Searching films with (110) faces for a given electron affinity

Find, among 15 films with (110) faces, one with an electron affinity of 0.667 eV within 0.100 eV. Each candidate is calculated in turn with PBEsol in Quantum ESPRESSO. Start from band gap, known for each candidate from earlier calculations.

| candidate | crystal structure | film | band gap (eV) |
|---|---|---|---|
| AlN(110) | zinc blende | 7.7 Å | 2.331 |
| NaSi2N3(110) | Cmc2_1 | 14.3 Å | 3.185 |
| Sc3InN4(110) | P4/mmm | 4.5 Å | 1.119 |
| NbGaO4(110) | C2/m | 7.2 Å | 3.559 |
| Cs5Cl3F2(110) | – | 14 Å, F at the surface | 3.679 |
| Ba2YTaO6(110) | Fm-3m | 6.0 Å | 2.315 |
| Sc4InN5(110) | I4/mmm | 6.8 Å | 0.951 |
| Mg2As2O7(110) | C2/m | 10.2 Å | 3.373 |
| Hg2TeSe(110) | Pmc2_1 | 7.7 Å | 0.591 |
| CdSe(110) | zinc blende | 8.6 Å | 1.333 |
| MgO(110) | rock salt | 11.9 Å | 2.157 |
| Zn2CdO3(110) | I4/mmm | 9.0 Å | 0.287 |
| AlP(110) | zinc blende | 3.9 Å | 2.189 |
| GaSb(110) | zinc blende | 10.8 Å | 0.426 |
| Zn3SO2(110) | Cmc2_1 | 5.1 Å | 2.074 |

Guide: in earlier results for films with (110) faces, the electron affinity is mostly smaller where the band gap is larger.

We start with Sc3InN4(110): 2.743 eV. Since the value is too high, NaSi2N3(110) follows, its band gap being larger at 3.185 eV. It yields 1.297 eV. The result is above the target, so we move to a larger band gap and take Cs5Cl3F2(110), at 3.679 eV. Result: 0.715 eV. This is the one looked for. It agrees with 0.667 eV within the tolerance.